### Crystals of space group P-3m1: search by bulk modulus

This section searches 12 crystals of space group P-3m1 for a bulk modulus of 100 GPa within 9 GPa, calculating one candidate after another with PET-OMat-S in UPET 0.3.1. The mean nearest-neighbour distance of each candidate is known from earlier calculations and is listed below.

| candidate | mean nearest-neighbour distance (Å) |
|---|---|
| AuPd5Sn6 | 2.78 |
| MgTl2C2 | 2.38 |
| Hg2SnTe2Se | 3.03 |
| NiCu3Pt2 | 2.58 |
| YInN2 | 2.40 |
| GaNi9Ge2 | 2.52 |
| HfVWC3 | 2.18 |
| CuAuSb2 | 2.74 |
| HfRuN2 | 2.23 |
| CaMg2Sb2 | 2.95 |
| CeAg2As2 | 2.74 |
| Ru2W | 2.62 |

For crystals of space group P-3m1, earlier results indicate that the bulk modulus is mostly lower where the mean nearest-neighbour distance is larger. The search uses this as a guide.

The first candidate is Ru2W, with a bulk modulus of 275 GPa.

Too high. Next: Hg2SnTe2Se, with a larger mean nearest-neighbour distance (3.03 Å). Result: 43 GPa.

A straight line through the last two results puts the target at a mean nearest-neighbour distance of about 2.93 Å. Of the crystals left, CaMg2Sb2 comes nearest, with 2.95 Å, and gives 40 GPa.

For CaMg2Sb2 the value departs from the target against the expected trend. Factors other than the mean nearest-neighbour distance evidently contribute, and the search proceeds. Since the value lies below the target, AuPd5Sn6 is chosen for its smaller mean nearest-neighbour distance of 2.78 Å. It yields 94 GPa.

AuPd5Sn6 meets the target with 94 GPa.